Among 13 crystals that contain germanium, one with an effective electron mass of 0.658 mₑ, within 0.020 mₑ, was to be found. Candidates were calculated one at a time with rVV10 in the unnamed code.

The table below gives the minimum direct gap for each candidate, as obtained in earlier calculations.

| candidate | minimum direct gap (eV) |
|---|---|
| Ba2GeSnF8 (P4mm) | 3.48 |
| GePbI2Br2 (P2/m) | 1.76 |
| GeSnBi4Te8 (P-1) | 0.41 |
| Ca2GeSnF8 (P4mm) | 3.75 |
| Sr2GeSnF8 (P4mm) | 3.66 |
| Sc2Ge2Te5 (P-3m1) | 0.85 |
| Ge4NClF4 (Cm) | 2.50 |
| Ge3SnI8 (R-3m) | 1.68 |
| ScGeSb3S7 (P3m1) | 0.69 |
| Y2Ge2Te5 (P-3m1) | 0.91 |
| GeBiSbTe4 (R-3m) | 0.39 |
| CdGe2Cl6 (P-3m1) | 2.64 |
| Ge4TeSe2S (Pm) | 0.74 |

For crystals that contain germanium, a larger minimum direct gap has been found in earlier results to go mostly with a larger effective electron mass. The choice was guided by this.

The first candidate taken was Ca2GeSnF8, and its effective electron mass came out as 0.718 mₑ.

The result exceeded the target, and Ba2GeSnF8, whose minimum direct gap was 3.48 eV, was chosen for its smaller minimum direct gap. It gave 0.667 mₑ.

This crystal is therefore the one that was looked for, and the search was ended there.